Calculations with PBE, carried out in GPAW, are used to find the pressure at which SiGe (P1) has a lattice parameter b of 5.8216 Å, to within 0.0100 Å. At settings other than 0, 2.5, 5 and 10 GPa, no runs could be done.

At 0 GPa, the first calculation yields 5.9429 Å.

The current result is too high, and pressure usually shortens the lattice parameters. This fixes the side on which the next setting is chosen. At 5 GPa the calculation gives 5.8269 Å.

With this value the tolerance is met, and the search is complete.